Goal: find, among 12 crystals of space group C2/c that contain oxygen, a crystal with a band gap of 7.65 eV, within 0.20 eV. We run mBJ in VASP 6.6.1 on one candidate at a time. The structures themselves were relaxed beforehand with r2SCAN.

We start from the mean atomic mass of each candidate, which is already known:

| candidate | mean atomic mass (u) |
|---|---|
| LuBiO4 | 74.66 |
| LaBiO4 | 68.65 |
| YTaO4 | 55.64 |
| Al2SiO5 | 20.26 |
| Y2Ge2O7 | 39.55 |
| SiO2 | 20.03 |
| YBiO4 | 60.31 |
| Cu2PbO2 | 73.26 |
| VAg3O4 | 54.82 |
| Ga2Ge2O7 | 36.06 |
| Li2TiO3 | 18.29 |
| LuAlSi2O7 | 33.65 |

So to pick the next candidate, we lean on what earlier results show for crystals of space group C2/c that contain oxygen: those with a higher mean atomic mass mostly have a smaller band gap. The first candidate is Y2Ge2O7, which gives 6.24 eV. Too low. Next is LuAlSi2O7, whose mean atomic mass is lower at 33.65 u, and it gives 6.21 eV. So LuAlSi2O7 took us further from the target, even though mean atomic mass said otherwise. Mean atomic mass is only a rough guide, and the search continues. Since the result is below the target, we pick Al2SiO5 with its lower mean atomic mass of 20.26 u. That gives 7.67 eV. So the search stops here: this crystal is the one, found after three runs.